# Selecting from crystals that contain zinc by minimum direct gap

Which of 13 crystals that contain zinc has a minimum direct gap of 3.355 eV, within 0.100 eV? We calculate the minimum direct gap candidate by candidate with SCAN in VASP 6.6.1. We take the crystal structures as relaxed with r2SCAN and do not relax them again. For each candidate we already know the mean atomic mass, given below:

| candidate | mean atomic mass (u) |
|---|---|
| ZnCd3Te3Se (R3m) | 108.0 |
| MgZnO2 (I4_1/amd) | 30.4 |
| HfZn4SnO8 (P2/m) | 49.1 |
| ZnS (P6_3mc) | 48.7 |
| ZnCu2O4 (I4_1/a) | 36.6 |
| Mg2ZnO3 (P-3m1) | 27.0 |
| Zn3Cd3Se2S4 (P3m1) | 68.3 |
| NaZn4As3 (P4/mmm) | 63.7 |
| MgZn2O3 (I4/mmm) | 33.8 |
| ZnAlSbS (R3m) | 61.5 |
| Zn2Cd3HgS6 (Cm) | 71.7 |
| ZnWO4 (P2/c) | 52.2 |
| Zn3CdO4 (R-3m) | 46.6 |

Among crystals that contain zinc, a higher mean atomic mass has mostly gone together with a smaller minimum direct gap in earlier results, and the search makes use of this. Candidate one is Zn3Cd3Se2S4, which yields 1.588 eV. The result lies below the target. We move to a lower mean atomic mass and choose ZnCu2O4 (36.6 u), which yields 0.880 eV. The rule of thumb fails for ZnCu2O4, so more than the mean atomic mass matters here. We go on with the search. Since the result is too low, we go to a lower mean atomic mass: Mg2ZnO3, at 27.0 u, gives 3.911 eV. From a linear estimate through the last two points, the target lies at a mean atomic mass of about 28.8 u. MgZnO2, at 30.4 u, comes closest and returns 3.806 eV. Since the result is too high, we go to a higher mean atomic mass: MgZn2O3, at 33.8 u, gives 3.358 eV. That is within the tolerance, so the search has found its crystal.